Using PBEsol in VASP, we search for the biaxial strain in the (001) plane at which the density of AlGa2P3 (I-4m2) lies within 0.007 g/cm³ of 3.461 g/cm³. Only the settings 0, +1, +2 and +3 % are open to calculation, so the search proceeds over this list alone.

Starting at 0 %, we find 3.550 g/cm³. So far the value is too high. Since stretching a crystal usually lowers its density, the next setting should lie on the side that corrects this, and we therefore try +1 %, which gives 3.514 g/cm³. The value moved the right way, though not far enough. A run further on, at +3 %, gives 3.446 g/cm³. The target therefore lies between the results at +1 % and +3 %, so the next run is at +2 %, which lies between them. It gives 3.479 g/cm³. The target of 3.461 g/cm³ falls between the results for +2 % and +3 %, two neighbouring settings, and neither of these results lies within the tolerance. The nearer is +3 %, at 3.446 g/cm³. If the result changed linearly between the two settings, the target would be reached at about +2.5 %.